The aim is to find, among 12 crystals of two elements, a crystal whose band gap is 2.16 eV within 0.20 eV. We use PBEsol+D3(BJ) in GPAW and calculate one candidate at a time. The structures used here come from an earlier relaxation with PBE. For guidance, the table below gives the known mean atomic mass of each candidate.

| candidate | mean atomic mass (u) |
|---|---|
| CdS (rock salt) | 72.23 |
| CdSe (NiAs type) | 95.69 |
| Ga2S3 (R-3c) | 47.13 |
| GaP (wurtzite) | 50.35 |
| Si3N4 (P6_3/m) | 20.04 |
| Li3Mg2 (C2/m) | 13.89 |
| NaSb (zinc blende) | 72.38 |
| GeO2 (rutile) | 34.88 |
| AlH3 (R-3c) | 7.50 |
| AlN (wurtzite) | 20.49 |
| Cs2S3 (Cmc2_1) | 72.40 |
| CuAu (WC type) | 130.26 |

The choice is guided by a trend seen in earlier results for crystals of two elements: a higher mean atomic mass mostly means a smaller band gap.

Our first choice is Ga2S3, with a result of 0.24 eV. Since the value is too low, we move to AlH3, which has a lower mean atomic mass (7.50 u). The result is 2.02 eV. This crystal is the one we were looking for.